Finding the share of Cs replaced by Rb at which CsBaI3 (Pnma) reaches the wanted mean nearest-neighbour distance

We want to know at which share of Cs replaced by Rb the mean nearest-neighbour distance of CsBaI3 (Pnma) comes to 3.530 Å, give or take 0.001 Å. The calculations were done with PET-MAD-S 1.6 in UPET 0.3.1. I should say that runs are possible at 25, 50, 75 and 100 % and at nothing in between.

The first setting tried was 100 %, and it gave 3.505 Å. Next comes 50 %, with a result of 3.520 Å. The reason for this choice is that the first run, at an end of the available settings, gave a value that was too low, which leaves only one side open. Drawing a straight line through the last two results puts the target at roughly 17 %. The closest setting I could use was 25 %, and it gave 3.530 Å. This result is close enough to 3.530 Å, so no further runs are needed. The search took three runs in total.